We want a crystal with a change in volume per atom of −1.21 %, within 0.20 %, from a list of 13 point defects in crystals that contain selenium. Method: PBE+D3(BJ), program: unnamed code, one candidate per run.

The table below gives the distance to the site's neighbours of each candidate, taken from earlier calculations.

```json
[
  {"candidate": "W4SeS7", "crystal structure": "P3m1", "defect": "As-doped, cell of 48 atoms", "mean distance to neighbours (Å)": 2.554},
  {"candidate": "TaMoSe2S2", "crystal structure": "P3m1", "defect": "P-doped, cell of 24 atoms", "mean distance to neighbours (Å)": 2.425},
  {"candidate": "NbWSeS3", "crystal structure": "P3m1", "defect": "Bi-doped, cell of 24 atoms", "mean distance to neighbours (Å)": 2.725},
  {"candidate": "Ga3InSe3S", "crystal structure": "P3m1", "defect": "16.7% Cd", "mean distance to neighbours (Å)": 2.612},
  {"candidate": "VPtTe2Se2", "crystal structure": "Pm", "defect": "P-doped, cell of 24 atoms", "mean distance to neighbours (Å)": 2.440},
  {"candidate": "Al3Tl3TeSe5", "crystal structure": "Cm", "defect": "Ge-doped, cell of 36 atoms", "mean distance to neighbours (Å)": 2.710},
  {"candidate": "LuNbSe4", "crystal structure": "P-6m2", "defect": "Ta-doped, −1% biaxial strain in the (0001) plane, cell of 24 atoms", "mean distance to neighbours (Å)": 2.602},
  {"candidate": "Pd2Te2SeS", "crystal structure": "P3m1", "defect": "I-doped, cell of 36 atoms", "mean distance to neighbours (Å)": 2.726},
  {"candidate": "Ga4Te3Se", "crystal structure": "P-3m1", "defect": "Sb-doped, cell of 48 atoms", "mean distance to neighbours (Å)": 2.608},
  {"candidate": "TiSnSe2S2", "crystal structure": "P3m1", "defect": "Sb-doped, cell of 24 atoms", "mean distance to neighbours (Å)": 2.653},
  {"candidate": "HfTaSeS3", "crystal structure": "P3m1", "defect": "Nb-doped, cell of 24 atoms", "mean distance to neighbours (Å)": 2.479},
  {"candidate": "Zr3Se4S2", "crystal structure": "R3", "defect": "Br-doped, cell of 36 atoms", "mean distance to neighbours (Å)": 2.819},
  {"candidate": "W3Se2S4", "crystal structure": "Cm", "defect": "5% Cl", "mean distance to neighbours (Å)": 2.480}
]
```

In earlier results for point defects in crystals that contain selenium, those with a larger distance to the site's neighbours mostly showed a larger change in volume per atom. So we lean on the distance to the site's neighbours when choosing.

1. Starting with W3Se2S4 with 5% Cl: −0.01 %.
2. The last result is above the target, so the search moves to a smaller distance to the site's neighbours. P-doped TaMoSe2S2, with 2.425 Å, gives −1.34 %.

So this crystal is the one the search was after. Done after two runs.